### Selecting among crystals that contain sulfur by density

Calculations with UPET at the PET-OMat-S level are applied to 9 crystals that contain sulfur, one at a time, to find a crystal whose density is 3.8 g/cm³ within 0.2 g/cm³. The mean atomic mass of every candidate is already known and is listed in the following table.

| candidate | structure | mean atomic mass (u) |
|---|---|---|
| MgGa2Se2S2 | C2 | 55.1 |
| AlInS3 | P6_3/mmc | 47.6 |
| NdMo6S8 | R-3 | 65.1 |
| Zn2Cd6Se5S3 | Cm | 81.0 |
| InS | Pnma | 73.4 |
| Pb4SeS3 | Cmmm | 125.5 |
| MgZn3Sn2Se3S3 | P31m | 65.9 |
| CaCu2S2 | I4/mmm | 46.3 |
| Pb4SeS3 | Pm-3m | 125.5 |

The choice of candidates was guided by earlier results for crystals that contain sulfur, in which a higher mean atomic mass is mostly accompanied by a higher density.

The search starts with Pb4SeS3 (Cmmm), for which the calculation gives 7.5 g/cm³.

Because the last value is too high, AlInS3 is chosen next for its lower mean atomic mass of 47.6 u, yielding 3.7 g/cm³.

The crystal thus satisfies the requirement, and the search concluded after two runs.